# Finding the pressure that gives Ti2NbVO8 (Cmm2) the wanted lattice parameter c

The goal is a lattice parameter c of 5.8496 Å for Ti2NbVO8 (Cmm2), with a tolerance of 0.0030 Å, and the setting we vary is the pressure. Each run is a PBEsol calculation in Quantum ESPRESSO. Runs exist for 0, 3, 6 and 12 GPa. Those are the only settings we can pick from.

We start at 0 GPa and get 5.9187 Å. The value so far is too high. We know that pressure usually shortens the lattice parameters, so the next setting should lie on the side that corrects this. That points to 6 GPa, which gives 5.8830 Å. If we draw a straight line through the last two runs, it reaches the target at about 11.6 GPa. The nearest setting we can use is 12 GPa, and that gives 5.8513 Å. This is close enough to the target of 5.8496 Å, and we can stop.